Runs with PBE0 in PySCF search for the shear strain between [100] and [001] that brings the band gap of AlInAsP (Pmm2) to 2.34 eV, within 0.01 eV. The crystal structures were relaxed beforehand with PBEsol. Runs are possible only at 0, +1.5, +3 and +4.5 %.

Run one: 0 %, giving 2.52 eV. Already at an end of the range, the first run gave a value that is too high. That leaves settings on one side only. Next is +3 %, which gives 2.43 eV. The change helped but did not suffice. At +4.5 %, further along, the value is 2.34 eV. Here the search ends, since the result is within the tolerance.